### Dependence of the lattice parameter a of Rb2SrSnIBr5 (Pmmm) on the pressure and search for a target value

Runs at different values of the pressure were performed with PET-MAD-S 1.6+D3(BJ) in UPET 0.3.1 in order to bring the lattice parameter a of Rb2SrSnIBr5 (Pmmm) to 5.78 Å, within 0.01 Å. Only the settings 0, 0.5, 1 and 2 GPa could be sampled in the runs.

The initial run is performed at 0 GPa and gives 5.82 Å. Because pressure usually shortens the lattice parameters, and the current value is too high, the search was moved to 1 GPa. There, 5.73 Å was obtained. Assuming a linear dependence between the last two points, the target would be reached at about 0.44 GPa. At 0.5 GPa, the nearest setting available, 5.77 Å is obtained. The result therefore agrees with the target of 5.78 Å within the tolerance, so no further runs were made. In total, three runs were required.